# Searching crystals of four elements for a crystal of given transverse speed of sound

The task is to find which of 12 crystals of four elements reaches a transverse speed of sound of 2.312 km/s ±0.090 km/s. Candidates are run one by one with r2SCAN in the unnamed code. Earlier calculations give the volume per atom of each candidate:

```
candidate    structure  volume per atom (Å³)
CsLiWO4          F-43m                21.479
CdSnAsP             Cc                26.887
Nb3Al2WC2         P3m1                14.194
Al4Co2CuRu      I4/mmm                12.182
Zr3TiNi4Ge4      P-43m                16.280
Ga3InAs2P2          Pm                22.809
BaSrBiCl        P4/mmm                38.379
GaIn5SbP5         P3m1                26.280
Ba3Na3BiP2         P-6                31.415
MgHgTeSe          P3m1                30.995
ScZnAlO4           R3m                10.781
HfTiNi2O6           R3                10.598
```

For crystals of four elements, previous calculations show volume per atom and transverse speed of sound mostly moving in opposite directions: a larger volume per atom, a lower transverse speed of sound. The choice follows from that. ScZnAlO4 goes first and gives a transverse speed of sound of 4.114 km/s. Too high. A larger volume per atom should help, so CdSnAsP (26.887 Å³) comes next and yields 2.344 km/s. That is the one, so no further candidates need to be checked.